In this example we want to find the biaxial strain in the (001) plane at which the volume per atom of Ga6Sb2As3P (P1) comes to 25.8 Å³, within 0.1 Å³. We answer this with calculations using PET-OMat-S in UPET. Only -1.5, 0, +1.5 and +3 % are available as settings for the runs, and any answer must be chosen from among them.

A first run at 0 % gives us 25.2 Å³. Because the current value is too low, we need to push it the other way. Here a basic physical fact helps: stretching a crystal usually gives it more volume. Following it, we choose +3 % and obtain 26.4 Å³. From a linear estimate based on the latest two runs, the target should be reached at about +1.5 %. We choose +1.5 % as the nearest setting and obtain 25.8 Å³. This is close enough to 25.8 Å³ to count as a match, so no further runs are needed. In total we made three runs.